Sought here is a crystal among 11 crystals of three elements with an effective hole mass of 1.10 mₑ, within 0.03 mₑ. Values come from WC in FLEUR, one candidate at a time. Geometries come from an earlier relaxation with PBEsol. Earlier calculations give the band gap of each candidate:

```json
[
  {"candidate": "TaCu3S4", "structure": "P-43m", "band gap (eV)": 1.9},
  {"candidate": "SiSnC2", "structure": "P3m1", "band gap (eV)": 1.0},
  {"candidate": "Sc3Al2N5", "structure": "R-3m", "band gap (eV)": 0.4},
  {"candidate": "ScAlO3", "structure": "R3c", "band gap (eV)": 4.7},
  {"candidate": "GaAlN2", "structure": "P-4m2", "band gap (eV)": 2.8},
  {"candidate": "YInO3", "structure": "R3c", "band gap (eV)": 2.7},
  {"candidate": "BaPb3Se4", "structure": "Pm-3m", "band gap (eV)": 0.4},
  {"candidate": "Al2GaP3", "structure": "I-4m2", "band gap (eV)": 1.5},
  {"candidate": "NbAu3Se4", "structure": "P-43m", "band gap (eV)": 0.4},
  {"candidate": "Si3PbC4", "structure": "P3m1", "band gap (eV)": 0.4},
  {"candidate": "InBN2", "structure": "P3m1", "band gap (eV)": 0.8}
]
```

For crystals of three elements, a larger band gap has mostly gone with a larger effective hole mass in earlier results. The choice is guided by that.

1. Starting with GaAlN2 gives 0.51 mₑ.
2. Below target, so the search moves to a larger band gap: ScAlO3 at 4.7 eV gives 1.09 mₑ.

This crystal is the one sought, matching 1.10 mₑ. The search ends after two runs.